Finding the thickness of a film with (100) faces at which RbGeCl3 (P2_1/m) reaches a given band gap

The question is at which thickness of a film with (100) faces the band gap of RbGeCl3 (P2_1/m) reaches 4.286 eV, within 0.010 eV. I answered it with SCAN calculations in VASP. The crystal structures had been relaxed with PBEsol before these calculations. Settings other than 5.5, 10.9, 16.4 and 21.9 Å cannot be run.

The first run, at 16.4 Å, gives 4.089 eV.
Too low. One point does not tell which way to move, so the next run is at 21.9 Å and gives 4.057 eV.
The last step increased the distance to the target. At 10.9 Å, on the other side, the result is 4.133 eV.
Since the last step helped but not enough, the next setting is 5.5 Å, which gives 4.292 eV.
The result is within the tolerance. The search is finished after four runs.